Which of the 10 crystals of space group Pmmm that contain nitrogen has a band gap within 0.1 eV of 0.5 eV? I calculated the candidates in turn with PBE, using CP2K.

The mean atomic mass is already known for all candidates:

| candidate | mean atomic mass (u) |
|---|---|
| Ta8C3N5 | 97.1 |
| Nb2CN | 53.0 |
| Ti2Pb2N3F3 | 60.9 |
| Li3Cu3AsN | 37.5 |
| YScGaN3 | 40.9 |
| Hf2Pb2N3F3 | 87.0 |
| Y2ScInN4 | 49.2 |
| Zr2Pb2N3F3 | 69.6 |
| YScInN3 | 48.5 |
| YScAlN3 | 33.8 |

For crystals of space group Pmmm that contain nitrogen, previous results indicate that the mean atomic mass and the band gap tend to move in opposite directions: where the mean atomic mass is higher, the band gap is mostly smaller. This informs the order of candidates. The first candidate is Zr2Pb2N3F3, with a calculated band gap of 0.0 eV. Since the result is below the target, I chose a crystal with a lower mean atomic mass, namely YScGaN3 (40.9 u), which gave 0.9 eV. Draw a straight line through the last two points. It reaches the target at a mean atomic mass of roughly 53.7 u. Nb2CN, at 53.0 u, is the closest match left. It gives 0.0 eV. A linear estimate from the last two points places the target near a mean atomic mass of 46.3 u. The closest remaining candidate is YScInN3, at 48.5 u, which yielded 1.0 eV. A linear estimate from the last two results points to a mean atomic mass near 50.8 u. The closest remaining candidate is Y2ScInN4, at 49.2 u, which gives 0.6 eV. That matches the target of 0.5 eV, so this crystal is the one looked for.